**A search among crystals that contain aluminium for a chosen bulk modulus**

Which of 11 crystals that contain aluminium has a bulk modulus of 148.70 GPa, within 5.00 GPa? The bulk modulus is calculated for one candidate at a time, with SevenNet-l3i5 in SevenNet.

Earlier calculations give the volume per atom of each candidate. The table lists them.

| candidate | volume per atom (Å³) |
|---|---|
| Y2Sc6AlGaN10 (P1) | 11.85 |
| ScAlO3 (cubic perovskite) | 9.71 |
| Sc5Al2N7 (C2/m) | 10.71 |
| AlIn2SbAs2 (Imm2) | 29.79 |
| Al2Ga3AsP4 (Imm2) | 21.28 |
| Ti2Al5Ni2Rh5 (P4mm) | 13.62 |
| AlBP2 (P-4m2) | 14.86 |
| TaAl2Cu (P4/mmm) | 14.85 |
| Al3In2CuO8 (Cm) | 11.39 |
| LuAlIn2O6 (R3) | 12.02 |
| YScAl4 (Pmma) | 19.32 |

Earlier results for crystals that contain aluminium show a trend. Those with a larger volume per atom mostly have a lower bulk modulus. This guides the choice.

The first candidate is LuAlIn2O6. Its bulk modulus comes out at 158.66 GPa.

The value is above the target. Next is Ti2Al5Ni2Rh5, with a larger volume per atom of 13.62 Å³. It gives 190.76 GPa.

Ti2Al5Ni2Rh5 did not follow the trend. Its result lies further from the target. Clearly volume per atom is only part of the picture. The search goes on. Since the last result is too high, the next candidate has a larger volume per atom: YScAl4, at 19.32 Å³, giving 81.06 GPa.

A straight line through the last two results puts the target at a volume per atom of about 15.81 Å³. Of those left, AlBP2 comes nearest, at 14.86 Å³. It gives 138.97 GPa.

Next comes a linear estimate: a volume per atom of about 14.11 Å³. That points to TaAl2Cu, whose volume per atom is 14.85 Å³. It gives 148.36 GPa.

The result matches 148.70 GPa within the tolerance. The search among the crystals stops here.